For 12 crystals of space group I-4 that contain selenium, the task is to find one whose band gap equals 1.26 eV within 0.09 eV, by calculating the band gap of single candidates in VASP with r2SCAN. The crystal structures used here had previously been relaxed with PBEsol.

The candidates and their previously known mean atomic masses are as follows.

```
candidate   mean atomic mass (u)
CuAg2AsSe4                 83.76
Al2CuAgSe4                 67.66
Ga2CuAgSe4                 78.34
GaInCdSe4                  87.55
Li2AlInSe4                 58.95
CdAg2GeSe4                 89.58
In2CdSe4                   93.99
LiIn2AgSe4                 82.54
Cd5Te4Se                  115.14
ZnAlGaSe4                  68.28
Al2CdSe4                   68.89
ZrHf2TiSe8                 93.99
```

In earlier results for crystals of space group I-4 that contain selenium, the mean atomic mass and the band gap mostly move in opposite directions: a higher mean atomic mass goes with a smaller band gap. This trend is used in selecting the next candidate.

Starting with Al2CuAgSe4, a value of 1.47 eV was obtained.

Since the value was above the target, Al2CdSe4 was tried next, with a higher mean atomic mass of 68.89 u. The result was 2.70 eV.

This step, with Al2CdSe4, went the wrong way despite the rule of thumb, and the mean atomic mass alone clearly does not settle the matter. The search is continued. As the last result is too high, In2CdSe4, with a higher mean atomic mass (93.99 u), was calculated next and gave 1.39 eV.

To bring the value down, the search moved to a higher mean atomic mass: Cd5Te4Se, with 115.14 u, gave 1.21 eV.

This is within the tolerance of the target, so this crystal is the one sought, and the search was ended after four runs.